### Setting the lattice parameter b of Al5CoCu3 (P2/m) by varying the pressure

At which pressure does the lattice parameter b of Al5CoCu3 (P2/m) reach 4.001 Å, within 0.003 Å? Calculations with SevenNet-0 in SevenNet answer this. Runs can only be done at 0, 2, 4 and 6 GPa. Nothing in between is available.

A first run at 4 GPa gives a value of 4.019 Å. So far the result is too high. It is known that pressure usually shortens the lattice parameters. This points to 6 GPa as the next setting, and it gives 4.001 Å. That is close enough to the target of 4.001 Å, so the search stops here after two runs.